**Which pressure gives Rb5ICl4 (P4/mmm) the wanted band gap**

Runs with r2SCANh in VASP determine at which pressure the band gap of Rb5ICl4 (P4/mmm) equals 5.24 eV, within 0.01 eV. All calculations use structures relaxed beforehand with PBE. We can run calculations only at 0, 0.5, 1 and 1.5 GPa.

The search begins at 0 GPa, with a result of 5.03 eV. The opening run at the extreme setting falls short of the target. This leaves settings on one side only, and 0.5 GPa comes next, with a result of 5.14 eV.

The last two runs, joined by a straight line, point to roughly 0.95 GPa. At 1 GPa, the nearest available setting, the result is 5.24 eV. After three runs, the setting 1 GPa gives 5.24 eV and so meets the target.